We have 13 crystals of 5 elements. We want one whose shear modulus is 31.7 GPa, give or take 1.0 GPa. The shear modulus comes from PET-OMat-S+D3(BJ) calculations in UPET 0.3.1, one crystal after another. The table lists the mean nearest-neighbour distance for each candidate. These values come from earlier calculations.

```
candidate       structure  mean nearest-neighbour distance (Å)
Ga2In2TeSeS2         P31m                                 2.55
Ga6In6Te5SeS6        P31m                                 2.59
W3MoTe2SeS5            Pm                                 2.46
Bi2Sb2TeSe3S2          Cm                                 2.79
Mg4SiGeSn2N8           P1                                 1.93
Zn3Cd8HgSe10S2         P1                                 2.53
Al2GaInSb2As2          Pm                                 2.55
Al4GaIn3As2P6          Pm                                 2.42
Bi4AsTe3SeBr           Cm                                 2.94
Al3Ga2InSe4S2          Cm                                 2.42
AlGa3InAsP4            Cm                                 2.38
GaIn3TeSeS2          P3m1                                 2.60
Cd2GeSnAsP3            P1                                 2.43
```

We use a trend from earlier results. In crystals of 5 elements, the shear modulus is mostly lower when the mean nearest-neighbour distance is larger.

We calculate Mg4SiGeSn2N8 first. It gives 68.7 GPa. This is too high. So the next crystal should have a larger mean nearest-neighbour distance. We take W3MoTe2SeS5, with mean nearest-neighbour distance 2.46 Å. It gives 31.6 GPa. This is the crystal we wanted. It took two runs.